### Which value of the biaxial strain in its plane gives TaWSe4 (single layer) the required mean nearest-neighbour distance

In this exercise we ask at which biaxial strain in its plane the mean nearest-neighbour distance of TaWSe4 (single layer) reaches 2.5485 Å, within 0.0009 Å. We answer it with PBEsol calculations in GPAW 26.7.0. Keep in mind that results can be obtained for 0, +0.75, +1.5 and +2.25 % only, so those are the settings we can check.

The first run, at 0 %, gives 2.5413 Å. With the result too low, we use a piece of physics: stretching a crystal usually moves its atoms apart. That puts the next setting at +1.5 %, and the calculation gives 2.5509 Å. The results at 0 % and +1.5 % lie on either side of the target. A run at +0.75 %, between them, gives 2.5464 Å. No setting meets the target. The neighbouring settings +0.75 % and +1.5 % give results on either side of 2.5485 Å, yet both miss the tolerance. Of the two, +0.75 % comes closest with 2.5464 Å. Drawing a straight line between them, we would expect the target at about +1.10 %.